The question for GaS (P6_3/mmc) is which biaxial strain in the (0001) plane puts its mean nearest-neighbour distance at 2.356 Å, allowing 0.002 Å either way. We find out with PBE+D3(BJ) calculations in Quantum ESPRESSO 7.5. Calculations were possible only at -1.6, -0.8, 0, +0.8 and +1.6 %.

The search begins at 0 %, with a result of 2.341 Å. The value so far is too low. Since stretching a crystal usually moves its atoms apart, the next setting should lie on the side that corrects this, so we try +1.6 %, which gives 2.357 Å. With this result inside the tolerance, we can stop the search. Between the runs, an interpolation gives about +1.500 % for exactly 2.356 Å.